### Determination of the biaxial strain in the (001) plane at which MgZnO2 (Pmn2_1) attains a target volume per atom

The aim was to find the biaxial strain in the (001) plane for which the volume per atom of MgZnO2 (Pmn2_1) equals 12.661 Å³ to within 0.005 Å³. To this end, PBE+D3(BJ) calculations were run with SIESTA. Calculations can be performed only at the following settings: -1, -0.5, 0, +0.5 and +1 %.

A first calculation was made at 0 %, yielding 12.651 Å³. So far the result is too low. It is known that stretching a crystal usually gives it more volume. Accordingly, +0.5 % is chosen as the next setting, and 12.663 Å³ is obtained. The target is reached at +0.5 %, with 12.663 Å³. The search was thus completed after two runs.